We search for the share of Ge replaced by C that brings the lattice parameter a of Si3Ge (P-4m2) to 3.6605 Å. The tolerance is 0.0300 Å. All runs use PET-MAD-S 1.6 in UPET 0.3.1. Runs are possible only at 0, 25, 50, 75 and 100 %.

A run at 0 % comes first. It gives 3.8859 Å.

The first run at an extreme setting gave a value that was too high. This leaves settings on one side only. We therefore try 25 %. The result is 3.7827 Å.

By a linear estimate, the target lies at about 55 %. The next run is at 50 %, the nearest available setting. It yields 3.6737 Å.

This result meets the target. The search stops after three runs.

The following table collects every run, in order of execution.

```
share replaced (%)	a (Å)
0	3.8859
25	3.7827
50	3.6737
```